We search 10 films with (11-20) faces that contain chlorine for an electron affinity of 2.6 eV, within 0.1 eV, with one PBE calculation in VASP per candidate.

Previously calculated mean nearest-neighbour distances of the candidates are given in the table below.

```
candidate,crystal structure,film,mean nearest-neighbour distance (Å)
K4NaCl5(11-20),R-3m,6.6 Å,3.0210
Cu3Ag2BrCl4(11-20),R3m,7.9 Å,2.3432
Sn2SbCl(11-20),R-3m,9.0 Å,2.8715
CsNaCl2(11-20),R-3m,8.9 Å,2.8817
LiYNCl(11-20),R3m,3.5 Å,2.1306
Li4BrCl3(11-20),R-3m,7.4 Å,2.3826
K5BrCl4(11-20),R-3m,4.6 Å,3.0165
CuAgCl2(11-20),P3m1,3.9 Å,2.2790
GaCuPCl(11-20),R3m,5.8 Å,2.2631
RbLaCl4(11-20),R-3m,5.1 Å,2.8466
```

For films with (11-20) faces that contain chlorine, earlier results indicate that the electron affinity is mostly smaller where the mean nearest-neighbour distance is larger. This guides the choice.

The search begins with Cu3Ag2BrCl4(11-20), with an electron affinity of 4.2 eV. Being too high, the result calls for a larger mean nearest-neighbour distance. RbLaCl4(11-20), with 2.8466 Å, gives 2.6 eV. This crystal matches the target of 2.6 eV within tolerance and is the one sought, found after two runs.